**Matching a required mean nearest-neighbour distance within crystals that contain iron**

Among 11 crystals that contain iron, which one has a mean nearest-neighbour distance of 2.00 Å to within 0.02 Å? I find out by calculating candidates one by one with RPBE, in VASP. For every candidate I already have the mean atomic mass, as the following table shows.

```
candidate  structure  mean atomic mass (u)
LaFe2Ge2      I4/mmm                 79.17
LaFe2BiO6         R3                 55.56
LaFe2P2       I4/mmm                 62.51
InFe2BiO6         R3                 53.15
FeSi        P6_3/mmc                 41.97
FeNi2Rh         P3m1                 69.04
MnFeB2        Pmc2_1                 33.10
FeRuBi2O6         R3                 67.09
AlFe2BiO6         R3                 44.36
Fe2Co3Ni3      P-4m2                 58.07
AlFeMo          I4mm                 59.59
```

For crystals that contain iron, earlier results show that a larger mean nearest-neighbour distance mostly comes with a higher mean atomic mass. This guides my choice among the candidates. InFe2BiO6 comes first and gives 2.04 Å. Since the result lies above the target, I choose a candidate with a lower mean atomic mass. It is AlFe2BiO6 (44.36 u), and the result is 1.99 Å. With this result the crystal matches the target, and I stop.